Finding a target maximum zone-centre phonon frequency without LO shift among crystals of space group I4/mmm

Which of 8 crystals of space group I4/mmm has a maximum zone-centre phonon frequency without LO shift of 136.5 cm⁻¹, within 20.0 cm⁻¹? The maximum zone-centre phonon frequency without LO shift is calculated with PBE in VASP 6.6.1, one candidate at a time. Known values of the volume per atom, from earlier calculations, for each candidate:

| candidate | volume per atom (Å³) |
|---|---|
| Co2Cu | 11.29 |
| SrLi2Ta2O7 | 12.19 |
| MnSi2 | 11.81 |
| Zr2Cd | 22.44 |
| ZrSi2 | 16.52 |
| Be12Ni | 8.22 |
| SnPb4Se5 | 29.64 |
| NiCuSn | 15.17 |

Guiding the choice is a trend from earlier results for crystals of space group I4/mmm: those with a larger volume per atom mostly have a lower maximum zone-centre phonon frequency without LO shift.

With Be12Ni as the starting point, the result is 873.7 cm⁻¹. With the value too high, SnPb4Se5 is tried next for its larger volume per atom of 29.64 Å³. Result: 140.4 cm⁻¹. That matches the target of 136.5 cm⁻¹, so this is the crystal the search was looking for. Total: two runs.